The question here is which of 11 elemental crystals has an elastic constant C44 of 586.62 GPa, within 20.00 GPa. The elastic constant C44 is calculated with AM05 in SIESTA 5.4.2, for one candidate at a time.

Earlier calculations provide the mean nearest-neighbour distance for every candidate, as collected below.

```
candidate  structure  mean nearest-neighbour distance (Å)
Hf               fcc                                3.122
C           P6_3/mmc                                1.543
Li               bcc                                2.969
Mg               bcc                                3.077
Sc               bcc                                3.148
Mg               fcc                                3.175
Co               fcc                                2.449
Ge           diamond                                2.484
C            diamond                                1.543
Sn          P6_3/mmc                                2.847
Ge          P6_3/mmc                                2.477
```

Earlier results for elemental crystals show that those with a larger mean nearest-neighbour distance mostly have a lower elastic constant C44. This guides the choice among the candidates.

Taking Mg (fcc) as the first candidate, we obtain an elastic constant C44 of 27.40 GPa. The value is below the target, and the next candidate is therefore C (diamond), whose mean nearest-neighbour distance of 1.543 Å is smaller. Its result is 573.53 GPa. The value lies within the tolerance, so this is the crystal the search was meant to find.